**Finding the biaxial strain in the (0001) plane that gives ScZnGaO4 (R3m) a chosen band gap**

The task here is to find the biaxial strain in the (0001) plane that brings the band gap of ScZnGaO4 (R3m) to 2.308 eV, with a tolerance of 0.006 eV. The answer comes from calculations with PBEsol using VASP. Calculations are available only at the following settings: -1.2, 0, +1.2 and +2.4 %.

Our starting point is 0 %, which gives 2.348 eV. This is too high, and a single run does not show which way to go. So a second run is made at +1.2 %. It gives 2.392 eV. A linear estimate from the last two runs puts the target at about -1.1 %. The nearest setting we can use is -1.2 %, and it gives 2.306 eV. This lies close enough to the target, and we stop here.